The search covers 10 crystals that contain zirconium, and ends when a candidate with a formation energy of -0.4136 eV/atom, within 0.0400 eV/atom, is found. Each PET-OMat-S calculation is done in UPET.

For reference, the table below lists the mean nearest-neighbour distance of every candidate from previous calculations.

| candidate | mean nearest-neighbour distance (Å) |
|---|---|
| CaZrSi2As2 (Imm2) | 2.6157 |
| ZrHfCr4N6 (P3m1) | 2.1192 |
| ScZr2InN4 (Cmmm) | 2.2867 |
| Zr3TaN4 (R-3m) | 2.2598 |
| Zr3HfCu2 (P2/m) | 2.8330 |
| Zr2Hf4TiIrSi8 (Pm) | 2.5562 |
| Zr4Co4BiSb3 (P-43m) | 2.6430 |
| SrZrPd2Sb2 (R3m) | 2.7592 |
| ZrCo2Si6 (P-3m1) | 2.3511 |
| Zr3Ta3C4 (P3m1) | 2.2188 |

The choice is guided by earlier results for crystals that contain zirconium: in these, the formation energy is mostly higher where the mean nearest-neighbour distance is larger. ZrHfCr4N6 is tried first and gives -0.8658 eV/atom. As the result is too low, the search moves to a larger mean nearest-neighbour distance, choosing ZrCo2Si6 (2.3511 Å). This gives -0.4328 eV/atom. This is the crystal being sought, so the search ends here.